Searching films with (100) faces for a target ionisation energy

The task is to find a crystal with an ionisation energy of 5.14 eV, within 0.08 eV, among 9 films with (100) faces. Calculations run one by one with PBEsol in GPAW 26.7.0.

The following table gives the band gap of each candidate. All values come from earlier calculations.

| candidate | crystal structure | film | band gap (eV) |
|---|---|---|---|
| AlCuO2(100) | Pna2_1 | 5.2 Å | 0.919 |
| AgAuS(100) | Cmcm | 8.9 Å | 1.050 |
| PbBr2(100) | rutile | 17.6 Å | 2.471 |
| Si3GeSn2(100) | Imm2 | 6.1 Å, H-capped | 1.025 |
| HfTiO4(100) | – | 8 Å, O at the surface | 3.042 |
| In3Sb2As(100) | I-4m2 | 9.1 Å | 0.613 |
| Cs5Br4Cl(100) | I4/m | 16.9 Å | 4.081 |
| Si5Ge(100) | Imm2 | 5.8 Å, H-capped | 1.357 |
| NaLiGa2Te4(100) | I-4 | 13.5 Å | 1.514 |

Guide for this search: among films with (100) faces, those with a larger band gap mostly have a higher ionisation energy. This comes from earlier results.

The first candidate is In3Sb2As(100). Its ionisation energy comes out as 4.62 eV. Too low. So the next pick has a larger band gap. NaLiGa2Te4(100), with 1.514 eV, gives 5.34 eV. The two latest results on a straight line point to a band gap near 1.264 eV. Of the remaining crystals, Si5Ge(100) is closest, with 1.357 eV. It gives 4.77 eV. Search closed with no hit. Lower bound on band gap: 1.357 eV. Upper bound: 1.514 eV. Both come from the results so far and the rule behind the search. The untried candidates all lie outside these bounds. Nearest result: NaLiGa2Te4(100), 5.34 eV.